Mo4Se7S (P3m1): setting the effective electron mass by biaxial strain in the (0001) plane

Our goal here: an effective electron mass of 0.580 mₑ for Mo4Se7S (P3m1), within 0.008 mₑ, by choosing the right biaxial strain in the (0001) plane. All runs are done with PBE+D3(BJ) in GPAW. You can pick from -1.6, -0.8, 0 and +1.6 %, and no other settings are possible for the runs.

Starting at 0 %, we obtain 0.600 mₑ. Since the value is too high and one run gives no direction, we try −0.8 % next, which gives 0.562 mₑ. The search ends without a match. The results for −0.8 % and 0 %, which sit next to each other, bracket the target of 0.580 mₑ, yet both miss it by more than the tolerance. −0.8 % is closer, at 0.562 mₑ, and a linear estimate puts the target at about −0.42 %.